## Exercise: the biaxial strain in the (11-20) plane that gives Al4InCuS8 (R3m) a chosen mean nearest-neighbour distance

Exercise: at which biaxial strain in the (11-20) plane does the mean nearest-neighbour distance of Al4InCuS8 (R3m) reach 2.3394 Å, within 0.0009 Å? Calculations with SevenNet-0 in SevenNet 0.13.0 answer this. The available settings are limited to -1.5, -1, -0.5 and 0 %.

Start at 0 %: the result is 2.3460 Å. Because stretching a crystal usually moves its atoms apart, a result that is too high calls for −1 % next. It gives 2.3339 Å. Drawing a straight line through the last two points puts the target near −0.55 %. We run the nearest setting, −0.5 %, and get 2.3399 Å. Close enough to 2.3394 Å, within the tolerance. Done.